We searched 13 films with (100) faces for a crystal whose ionisation energy equals 7.85 eV to within 0.20 eV, calculating one candidate at a time with PBE in SIESTA. Prior to these calculations, the structures were relaxed with r2SCAN. Earlier calculations had given the band gap of every candidate. These values are collected in the following table.

| candidate | crystal structure | film | band gap (eV) |
|---|---|---|---|
| ZnHg2TeS2(100) | Imm2 | 8.6 Å | 1.49 |
| Cs2S3(100) | Cmc2_1 | 11.4 Å | 1.54 |
| YSc4N5(100) | C2/m | 18.8 Å | 0.29 |
| HfTiO4(100) | Pmma | 5.8 Å | 2.29 |
| ScIn2N3(100) | Cmc2_1 | 5.3 Å | 0.84 |
| In3AsP2(100) | Imm2 | 6.3 Å | 0.65 |
| ZrGeO4(100) | Cmmm | 6.5 Å | 1.65 |
| Rb2SiI5Br(100) | I4mm | 15.8 Å | 0.42 |
| Sr4CoCuN4(100) | C2/m | 6.2 Å | 0.16 |
| MgSb2O6(100) | P4_2/mnm | 7.1 Å | 1.87 |
| LaTaSiGeO8(100) | I-4m2 | 10.4 Å | 2.51 |
| KHF2(100) | I4/mcm | 10.9 Å | 7.23 |
| BaTeS2(100) | P-42_1m | 7.2 Å | 1.46 |

For films with (100) faces, previous results indicated that a larger band gap was mostly accompanied by a higher ionisation energy. This trend was used to choose the next candidate.

The search began with ScIn2N3(100), which gave 4.97 eV. The next candidate, LaTaSiGeO8(100), was chosen for its larger band gap of 2.51 eV, because the previous value was too low. It gave 6.74 eV. The value was below the target. A crystal with a larger band gap, KHF2(100) at 7.23 eV, was calculated next and yielded 8.02 eV. With this result, the crystal that was looked for had been found.